Finding the strain along [010] under uniaxial stress that gives Sc2S3 (C2/m) a chosen transverse strain

Calculations with PBE in SIESTA are used to find the strain along [010] under uniaxial stress at which the transverse strain of Sc2S3 (C2/m) comes to -0.101 %, within 0.020 %. The choice is limited to -1, -0.5, +0.5 and +1 %, since these are the only settings at which runs can be made.

A first run is made at +1 %. It gives -0.203 %. It is known that a crystal that is stretched in one direction usually shrinks across it. As the value obtained so far is too low, the search moves to +0.5 %, and the result there is -0.101 %. The result lies within the tolerance, and the search stops here.